For ZnSiN2 (Pna2_1), the share of Zn replaced by Mg giving a band gap of 5.42 eV, within 0.01 eV, was sought. The runs used B3LYP in VASP. Before these calculations, all structures had been relaxed with PBEsol. Runs were available for 0, 25, 50, 75 and 100 %, and only for these.

At 75 %, the starting point, the result was 5.73 eV. The first value exceeded the target, and a second run at 25 % was needed to find the direction. It gave 5.45 eV. The last step went the right way but not far enough, so 0 %, further on, was run next. It gave 5.42 eV. The result lay within the tolerance of the target, so no further runs were made.